The strain along [010] under uniaxial stress that gives MnPS3 (C2/m) a chosen transverse strain

We seek the strain along [010] under uniaxial stress for which the transverse strain of MnPS3 (C2/m) equals -0.242 % within 0.040 %. The calculations are done with rev-vdW-DF2 using VASP. Only the settings -1.5, -0.75, +0.75 and +1.5 % were available for the runs.

We begin at +0.75 %. The result is -0.171 %.

The value obtained so far is too high. Since a crystal that is stretched in one direction usually shrinks across it, the search moves to +1.5 %. This run gives -0.366 %. No setting meets the target of -0.242 %. The neighbouring settings +0.75 % and +1.5 % give results on either side of it, but neither lies within the tolerance. The closer of the two is +0.75 %, with -0.171 %. A straight line between the two results reaches the target at about +1.02 %.